### Looking through crystals of space group R3m that contain nitrogen for a wanted maximum zone-centre phonon frequency without LO shift

Search over 13 crystals of space group R3m that contain nitrogen for a maximum zone-centre phonon frequency without LO shift of 825.08 cm⁻¹, to within 20.00 cm⁻¹. Calculations: PET-OMat-S in UPET 0.3.1, one crystal at a time. Each candidate's mean atomic mass, known beforehand, is listed below.

```
candidate   mean atomic mass (u)
ZrHfN2                      74.4
HfNb4C2N3                   61.6
HfTiN2                      63.6
Al4InAs4N                   53.6
AlGaSbN                     58.1
Al3CoN                      30.8
AlGa2BN4                    29.2
InBPN                       42.7
CoCu3N                      52.7
In5Sb4N                    107.5
HfTi3C3N                    46.5
AlIn4Sb2N3                  77.2
AlBAsN                      31.7
```

Guide for the search: among crystals of space group R3m that contain nitrogen, the mean atomic mass and the maximum zone-centre phonon frequency without LO shift have mostly moved in opposite directions in earlier results, a higher mean atomic mass going with a lower maximum zone-centre phonon frequency without LO shift. Started with CoCu3N. Its maximum zone-centre phonon frequency without LO shift comes out at 707.36 cm⁻¹. That is below the target. Moved to a lower mean atomic mass with AlBAsN, at 31.7 u. Result: 832.65 cm⁻¹. This is the crystal sought (target 825.08 cm⁻¹). Search stopped after two runs.